We look for the biaxial strain in the (001) plane that brings the density of TaVH (Cm) to 11.58 g/cm³, within 0.01 g/cm³, using optB88-vdW calculations in VASP. Each candidate setting must come from this list: -3, -2, -1 and 0 %.

Starting at 0 %, we get 11.35 g/cm³. The value so far is too low. Since stretching a crystal usually lowers its density, the next run moves to −1 %, which gives 11.40 g/cm³.

The direction is right, the distance not yet. At −2 %, the value is 11.48 g/cm³. Fitting a straight line to the last two runs, we expect the target at about −3.2 %. The run at −3 %, the nearest setting, returns 11.58 g/cm³. This result lies close enough to the target of 11.58 g/cm³, and the search ends after four runs.

The table that follows brings the runs together in the order in which we performed them.

```json
[
  {"strain (%)": 0, "density (g/cm³)": 11.35},
  {"strain (%)": -1, "density (g/cm³)": 11.40},
  {"strain (%)": -2, "density (g/cm³)": 11.48},
  {"strain (%)": -3, "density (g/cm³)": 11.58}
]
```